For GaIn3Sb3P (Pmm2), the strain along [001] under uniaxial stress giving a mean nearest-neighbour distance of 2.7281 Å, within 0.0007 Å, was sought. The runs used PBE in VASP 6.6.1. Runs were available for 0, +1.2, +2.4 and +3.6 %, and only for these.

The first run, at 0 %, gave 2.7232 Å. The value so far was too low. Because stretching a crystal usually moves its atoms apart, the next run used +2.4 %, which gave 2.7301 Å. Taking a straight line through the previous two runs, the target lay at about +1.7 %. +1.2 % was the nearest setting available and gave 2.7264 Å. The closest result was 2.7264 Å, obtained with +1.2 %. No setting fell within the tolerance: the neighbouring settings +1.2 % and +2.4 % gave results on either side of 2.7281 Å, and a straight line between them reached it at about +1.8 %.